The task was to find a crystal with a mean nearest-neighbour distance of 2.186 Å, within 0.040 Å, among 11 crystals of space group Cm. Calculations used r2SCAN in VASP, one crystal after another.

We already had the mean atomic mass of all candidates. Here it is.

| candidate | mean atomic mass (u) |
|---|---|
| AlInS3 | 48 |
| ZnCdHgTe3 | 127 |
| Ge2SnTe2Se | 100 |
| ZnHg3Se2S2 | 111 |
| Ga2InAs3 | 80 |
| Ca2Fe2BrClO4 | 37 |
| ScAl2B5N8 | 17 |
| Ca2AsP5 | 39 |
| Al2AsP | 40 |
| Al3InAsP3 | 45 |
| ScAl3B2N6 | 19 |

We relied on a trend seen in crystals of space group Cm. Where the mean atomic mass was higher, the mean nearest-neighbour distance was mostly larger too. The next candidate was picked on that basis.

First came ScAl3B2N6. Its mean nearest-neighbour distance was 1.673 Å.

The result was below the target. We chose Ga2InAs3, whose mean atomic mass was higher at 80 u. It gave 2.481 Å.

We drew a straight line through the last two results. It reached the target at a mean atomic mass of about 58 u. The closest remaining candidate was AlInS3 (48 u). It gave 2.374 Å.

Too high. The next candidate needed a lower mean atomic mass. Ca2AsP5 had 39 u and gave 2.394 Å.

The value for Ca2AsP5 went the wrong way. Mean atomic mass did not explain everything. We kept searching. Being above the target, this calls for a lower mean atomic mass. The next candidate is therefore Ca2Fe2BrClO4, whose mean atomic mass of 37 u leads to 2.193 Å.

That result lay within the tolerance. This was the crystal looked for, found after five runs.